**Screening crystals of two elements by minimum direct gap**

This search goes through 10 crystals of two elements one at a time, calculating the minimum direct gap with PBE in Quantum ESPRESSO 7.5, until one reaches 5.26 eV within 0.20 eV. The formation energy of each candidate is already known from earlier calculations:

| candidate | structure | formation energy (eV/atom) |
|---|---|---|
| SiO2 | Pbcn | −2.541 |
| SiO2 | I4_1/amd | −2.556 |
| BiF3 | P6_3/mmc | −2.400 |
| RbBr | CsCl type | −1.793 |
| SiO2 | C2/c | −2.798 |
| SiGe | Pmm2 | 0.026 |
| Ti2O3 | R-3m | −2.535 |
| GeO2 | R32 | −1.565 |
| SiC3 | P6_3mc | 0.430 |
| SnSe2 | P6_222 | −0.142 |

Earlier results for crystals of two elements suggest that the minimum direct gap is mostly smaller where the formation energy is higher, and the search uses this as a guide. The first candidate is SiGe, with a minimum direct gap of 0.69 eV. The result is below the target, so we moved to BiF3, whose formation energy is lower at −2.400 eV/atom. It gives 5.14 eV. This is the crystal sought, so the search ends here.